Among 11 crystals that contain nitrogen, we look for one whose elastic constant C44 comes to 303.03 GPa, with a tolerance of 10.00 GPa. We compute the elastic constant C44 candidate by candidate, using LDA in SIESTA 5.4.2. From earlier calculations, I already know the formation energy of every candidate:

| candidate | structure | formation energy (eV/atom) |
|---|---|---|
| LiAgPbN2 | P-4m2 | 0.3441 |
| Co3N4 | Fd-3m | −0.2213 |
| ZrMoN2 | P-3m1 | −1.4712 |
| HfMoN2 | P-3m1 | −1.5248 |
| Nb4C3N | Pm-3m | −0.9005 |
| YScN2 | P4/mmm | −2.3938 |
| CuTeCN | P6_3mc | 0.4917 |
| ScInN2 | P4/mmm | −1.3088 |
| TaVN2 | P-3m1 | −1.6588 |
| TiMoN2 | P-3m1 | −1.6682 |
| ZnGeN2 | R3m | −0.4369 |

The choice follows a trend from earlier results. In crystals that contain nitrogen, the elastic constant C44 is mostly lower when the formation energy is higher. For the first candidate, HfMoN2, we obtain 260.76 GPa. Since the last value is too low, the next candidate is TaVN2, with a lower formation energy of −1.6588 eV/atom. We obtain 304.38 GPa. That is close enough to 303.03 GPa, and the search ends with this crystal.